One at a time, 16 crystals of space group P3m1 are examined with PET-OMat-S in UPET 0.3.1 to find a crystal whose maximum zone-centre phonon frequency without LO shift comes to 1080.1 cm⁻¹, within 20.0 cm⁻¹. For each candidate, the mean nearest-neighbour distance is already known from previous calculations:

| candidate | mean nearest-neighbour distance (Å) |
|---|---|
| CdGeBiN | 2.209 |
| CuAu2Br2Cl | 2.726 |
| Ga3InN4 | 1.985 |
| Cu5Pd4Sn3 | 2.696 |
| NiAuPdSn | 2.545 |
| ZrHf2MoN4 | 2.252 |
| Ge2SnTe2Se | 2.851 |
| TaCrN2 | 1.947 |
| Co2Ni6Si3Ge | 2.334 |
| CdCu3S4 | 2.298 |
| Al3CoRh4 | 2.538 |
| Y4AlGa3N8 | 2.065 |
| MgCuO2 | 2.033 |
| SiC3 | 1.653 |
| Hf5TaC4 | 2.229 |
| Co2NiMo2Si4 | 2.346 |

In crystals of space group P3m1, as earlier calculations show, a larger mean nearest-neighbour distance mostly coincides with a lower maximum zone-centre phonon frequency without LO shift. The search takes this tendency as its guide.

Calculated first, Co2NiMo2Si4 has a maximum zone-centre phonon frequency without LO shift of 349.2 cm⁻¹. The result falls short of the target, and the search turns to a smaller mean nearest-neighbour distance. The choice is SiC3, at 1.653 Å, which yields 1083.8 cm⁻¹. This crystal is therefore the one sought, and the search ends here.